For YSc3In2N6 (Cm), the strain along [100] under uniaxial stress is sought at which the mean nearest-neighbour distance equals 2.246 Å to within 0.001 Å. The runs are done with PBE in VASP 6.6.1. Runs are available only at -2.25, -1.5, -0.75 and 0 %.

At 0 %, the first result is 2.262 Å.
It is known that stretching a crystal usually moves its atoms apart. The value so far being too high, −1.5 % was chosen next and gave 2.246 Å.
This is within the tolerance. The search ends after two runs.